At which biaxial strain in the (001) plane does the band gap of LiGeBO4 (I-4) come to 4.555 eV, within 0.005 eV? This question is answered here with PBEsol calculations in VASP. Only the settings -2.4, -1.2, 0, +1.2 and +2.4 % were available for the runs.

At 0 %, the first calculation gives 4.628 eV. The result is above the target, but with only one run it is not clear in which direction to change the setting, so I ran a second calculation at −1.2 %, giving 4.646 eV. Because the last step was in the wrong direction, +1.2 %, on the opposite side, was tried next, and it gives 4.597 eV. A straight line through the last two runs reaches the target at about +3.3 %, so the next run was made at the nearest available setting, +2.4 %, which gives 4.556 eV. Finally, +2.4 % gives 4.556 eV, meeting the target of 4.555 eV after four runs.